Which biaxial strain in the (001) plane gives Nb4AsP3 (C2) a volume per atom of 16.096 Å³, within 0.020 Å³, is determined here by calculations with PET-OMAD-S in UPET. Runs could be performed at 0, +0.5, +1 and +1.5 % and at no other settings.

To begin with, a run at 0 % gives 15.984 Å³. Here the value was too low, and stretching a crystal usually gives it more volume. The next setting chosen on that basis was +1 %, giving 16.232 Å³. On a straight line through the two latest results, the target falls at about +0.45 %, and the run at +0.5 %, the nearest available setting, gives 16.108 Å³. Since this is within the tolerance of the target value, the search was complete after three runs.